Calculations with PBEsol in Quantum ESPRESSO 7.5 are made for one candidate at a time, to find which of 15 crystals that contain indium has a density of states near the Fermi level of 0.29 states/eV per atom within 0.02 states/eV per atom.

For each candidate, the mean nearest-neighbour distance from earlier calculations is shown in the table.

```json
[
  {"candidate": "InCu2 (P6_3/mmc)", "mean nearest-neighbour distance (Å)": 2.56},
  {"candidate": "Li2InPt (F-43m)", "mean nearest-neighbour distance (Å)": 2.72},
  {"candidate": "Hf2In3Au3 (Amm2)", "mean nearest-neighbour distance (Å)": 2.89},
  {"candidate": "InAgAu4 (R3)", "mean nearest-neighbour distance (Å)": 2.88},
  {"candidate": "NaInH4 (R-3m)", "mean nearest-neighbour distance (Å)": 2.04},
  {"candidate": "InPd3 (I4/mmm)", "mean nearest-neighbour distance (Å)": 2.77},
  {"candidate": "InSb (rock salt)", "mean nearest-neighbour distance (Å)": 3.02},
  {"candidate": "AlInSbN (P3m1)", "mean nearest-neighbour distance (Å)": 2.16},
  {"candidate": "Cr2InCuSe6 (R3)", "mean nearest-neighbour distance (Å)": 2.49},
  {"candidate": "InIO3 (P6_3)", "mean nearest-neighbour distance (Å)": 2.22},
  {"candidate": "GaInBiSb (R3m)", "mean nearest-neighbour distance (Å)": 2.75},
  {"candidate": "InAu (WC type)", "mean nearest-neighbour distance (Å)": 2.80},
  {"candidate": "AlIn2As2N (Imm2)", "mean nearest-neighbour distance (Å)": 2.32},
  {"candidate": "Nb2InC (P6_3/mmc)", "mean nearest-neighbour distance (Å)": 2.38},
  {"candidate": "InAu2Pd (Pmmm)", "mean nearest-neighbour distance (Å)": 2.86}
]
```

The choice is guided by earlier results for crystals that contain indium, in which those with a larger mean nearest-neighbour distance mostly have a higher density of states near the Fermi level.

1. As the first candidate, NaInH4 is calculated, and its density of states near the Fermi level comes out as 0.12 states/eV per atom.
2. Too low a value is obtained, so the search moves to a larger mean nearest-neighbour distance. For Nb2InC, with 2.38 Å, the result is 0.44 states/eV per atom.
3. A straight line through the last two results places the target at a mean nearest-neighbour distance of about 2.22 Å. Of the remaining candidates, InIO3 comes nearest (2.22 Å) and gives 0.30 states/eV per atom.

The target value of 0.29 states/eV per atom is reached with this crystal, after three runs in total.